To find the strain along the line at right angles to a shortest lattice vector under uniaxial stress that gives GaTe (single layer) a film height of 4.93 Å (within 0.01 Å), I ran SevenNet with SevenNet-l3i5 at several settings. Keep in mind that the settings are limited to 0, +1.5, +3 and +6 %.

The first run, at 0 %, gave 5.01 Å. The value from the first run was too high, and that run already used an extreme setting. So the search can only go one way. +3 % comes next and gives 4.97 Å.

From the last two runs, a linear estimate gives roughly +6.0 %. So I ran +6 %, the nearest setting. That gave 4.93 Å. This lies within the tolerance of the target. The search took three runs.

Here are all the runs, in the order I made them.

```json
[
  {"strain (%)": 0, "height (Å)": 5.01},
  {"strain (%)": 3, "height (Å)": 4.97},
  {"strain (%)": 6, "height (Å)": 4.93}
]
```